Which of 13 crystals that contain silver has a volume per atom of 11.43 Å³, within 0.40 Å³? The volume per atom is calculated with PBE in the unnamed code, one candidate at a time.

The table below gives the known mean atomic mass of each candidate.

| candidate | structure | mean atomic mass (u) |
|---|---|---|
| AlCoAgSb | Pmn2_1 | 78.89 |
| KAg3H2N2 | R3m | 49.09 |
| InCu2Ag | P4/mmm | 87.45 |
| NiAgAu2 | F-43m | 140.13 |
| SrLaAgTeO6 | F-43m | 55.80 |
| Li3Ag3Sn2 | Pmm2 | 72.73 |
| Cs3Ag3Bi2 | P-6m2 | 142.54 |
| Ag2Te | antifluorite | 114.45 |
| Mg2ZnAg | Heusler | 55.47 |
| NiAgRu | Fmm2 | 89.21 |
| AlCoAgO3 | Imm2 | 40.30 |
| InAg9SnBi | P3m1 | 117.78 |
| Ca2LiAg3 | P-3m1 | 68.45 |

Among crystals that contain silver, earlier results link a higher mean atomic mass to a larger volume per atom in most cases. This guides the search.

1. The first candidate is NiAgAu2. Its volume per atom comes out at 16.27 Å³.
2. The result is too high. We turn to a lower mean atomic mass and choose InAg9SnBi (117.78 u). It yields 19.89 Å³.
3. The result for InAg9SnBi moved away from the target. This goes against the rule of thumb. So the mean atomic mass is not all that counts. The search goes on. Since the result is too high, AlCoAgSb comes next. Its mean atomic mass of 78.89 u is lower. The calculation gives 17.21 Å³.
4. Too high. The next candidate should have a lower mean atomic mass. Mg2ZnAg, at 55.47 u, gives 18.29 Å³.
5. The calculation for Mg2ZnAg moved away from the target. So the rule based on the mean atomic mass does not always hold. The search proceeds. Since the result is too high, AlCoAgO3 comes next. Its mean atomic mass of 40.30 u is lower. The calculation gives 11.37 Å³.

This crystal meets the target of 11.43 Å³. No more candidates need testing.